We have 8 crystals that contain hafnium. We want one with a band gap of 2.213 eV, give or take 0.040 eV. Each candidate is calculated separately with PBE in FLEUR MaX-R8.1. The structures used here were not relaxed with the same method. They were relaxed beforehand with PBE+D3(BJ). Before starting, look at the mean atomic mass. The table gives it for all candidates.

```
candidate   structure  mean atomic mass (u)
HfSnS4          P-3m1                    71
HfSnSe4         P-3m1                   102
HfSnO4          P-3m1                    60
HfSnTe4         P-3m1                   135
HfS3           P2_1/m                    69
ZrHfTe2Se2       C2/m                   114
Hf3SnTe8        P-3m1                   140
ZrHfSe2S2          Pm                    82
```

Here is a useful pattern from earlier results. Among crystals that contain hafnium, the band gap is mostly smaller when the mean atomic mass is higher. This guides the search. Our first choice is Hf3SnTe8. For it we obtain 0.000 eV. This result is too low. So we pick a crystal with a lower mean atomic mass. We choose HfSnO4, whose mean atomic mass is 60 u. It gives 2.215 eV. So this crystal matches the target of 2.213 eV. We can stop the search now.